Using PBE in Quantum ESPRESSO, we vary the biaxial strain in the (111) plane for ZnCd3O4 (P-43m) until its density comes to 6.223 g/cm³, within 0.006 g/cm³. Keep in mind that runs can be done only at -1, -0.5, 0, +0.5 and +1 %.

At +1 %, the first result is 6.102 g/cm³. The current result is too low. We know that stretching a crystal usually lowers its density, so we move to +0.5 %, and the value there is 6.133 g/cm³. A straight line through the two latest results hits the target at about -0.95 %. The closest setting is -1 %, with a result of 6.222 g/cm³. This is within the tolerance, so the search ends here.